This search looks for the pressure that brings the lattice parameter a of SiH9C3Cl (P2_1/m) to 5.673 Å, within 0.030 Å, using r2SCAN+D3(BJ) in the unnamed code. Runs are possible only at 0, 2, 4 and 8 GPa.

At 8 GPa the result is 5.480 Å.

Next run: 4 GPa, chosen because the value is too low and pressure usually shortens the lattice parameters. It gives 5.669 Å.

The search ends with this run, as the result lies within the tolerance.